### Adjusting biaxial strain in the (0001) plane to reach a target mean nearest-neighbour distance for Ga2Cu9Au (P3m1)

The question is which biaxial strain in the (0001) plane brings the mean nearest-neighbour distance of Ga2Cu9Au (P3m1) to 2.5924 Å, within 0.0004 Å. It is answered by PBE calculations carried out with GPAW 26.7.0. Runs are available at -1.6, -0.8, 0, +0.8 and +1.6 % and at no intermediate or further settings.

The run at +0.8 % is the first and gives 2.5879 Å. Because the value is too low and one point does not give the direction, the next run is at +1.6 %. The result is 2.5854 Å. Drawing a straight line through the last two points puts the target near -0.64 %. The run at -0.8 %, the nearest available setting, gives 2.5921 Å. This is sufficiently close to the target of 2.5924 Å, so the search ends after three runs.